Setting the share of V replaced by W to reach a chosen maximum zone-centre vibration frequency in Ti3V2Si3 (P6_3/mcm)

The aim is to find the share of V replaced by W that gives Ti3V2Si3 (P6_3/mcm) a maximum zone-centre vibration frequency of 453.8 cm⁻¹, to within 1.0 cm⁻¹. We run calculations with PET-MAD-S 1.6 in UPET to find it. The runs are limited to 25, 50, 75 and 100 %.

We start at 25 %. The result is 429.7 cm⁻¹. The search started at one end of the range, and the result was too low. That leaves only the settings on one side. I chose 75 % for the next run. The result was 445.7 cm⁻¹.

The result moved toward the target but fell short. We take a further step, to 100 %, and get 453.6 cm⁻¹. So the target of 453.8 cm⁻¹ is met within the tolerance. It took three runs.